Search for a target minimum direct gap among crystals that contain potassium

Among 11 crystals that contain potassium, a crystal is sought whose minimum direct gap equals 1.229 eV, within 0.300 eV. Each candidate is calculated in turn with GLLB-SC in GPAW. The crystal structures were relaxed beforehand with PBEsol.

For all candidates, the mean atomic mass is known already, as listed here.

| candidate | structure | mean atomic mass (u) |
|---|---|---|
| K2GeAs2 | Ibam | 60.1 |
| K3As | Fm-3m | 48.1 |
| KCNO | R3m | 20.3 |
| K3NaS2O8 | P-3m1 | 23.7 |
| K2PtI6 | P4/mnc | 115.0 |
| KO | P6_3/mmc | 27.5 |
| KSe | P-62m | 59.0 |
| K4HgP2 | R-3m | 59.8 |
| K3P | P6_3/mmc | 37.1 |
| KInTe2 | I4/mcm | 102.3 |
| CsKHfF6 | P3m1 | 51.6 |

For crystals that contain potassium, earlier results indicate that the minimum direct gap is mostly smaller where the mean atomic mass is higher. This trend guides the choice.

1. For the first candidate, K2GeAs2, the minimum direct gap comes out as 2.054 eV.
2. Too high a result leads to KInTe2, a candidate with a higher mean atomic mass (102.3 u). The calculation gives 2.083 eV.
3. Against expectation from the mean atomic mass, the value for KInTe2 lies further from the target. Other factors evidently play a part, and the search continues. Because the last result is too high, K2PtI6 is chosen next for its higher mean atomic mass, 115.0 u. It yields 1.352 eV.

This crystal is therefore the one sought, and the search ends.